Which of 13 crystals that contain magnesium reaches a band gap of 2.9 eV within 0.2 eV? I address this with HSE06@PBE calculations in GPAW, one candidate after another. Before these calculations, I relaxed the crystal structures with a different method, PBE.

The following table lists the mean atomic mass of all candidates, which is known beforehand.

```
candidate            mean atomic mass (u)
SrLi8MgB4O12 (P2/m)                  15.5
MgZn2O3 (C222_1)                     33.8
MgCdPb2O4 (Pm)                       76.9
MgTe (P6_422)                        76.0
Na3YMgSe4 (P-43m)                    55.3
Mg2SiGeN4 (P2_1)                     25.7
Ba3Mg2HgB3O9F3 (R3)                  42.6
MgWO4 (I4_1/amd)                     45.4
MgZnS2 (R-3m)                        38.5
Mg3CdTe4 (P-43m)                     87.0
Mg2InTlH6 (P4/mmm)                   37.4
MgAs2H4O8 (P-1)                      20.4
Mg2HgTe2Se (I-4m2)                   97.2
```

Earlier results for crystals that contain magnesium show that those with a higher mean atomic mass mostly have a smaller band gap. I use this trend to guide the choice of the next candidate.

The first candidate is MgWO4, for which I obtain 6.3 eV. Since the value is too high, the next candidate should have a higher mean atomic mass. I take Mg2HgTe2Se (97.2 u), which yields 1.4 eV. A linear estimate from the last two points gives a mean atomic mass of about 81.3 u. I therefore calculate MgCdPb2O4, with 76.9 u the closest remaining, and get 3.0 eV. I therefore take this crystal as the one I was looking for, since its result meets the target within the tolerance. In total I made three runs.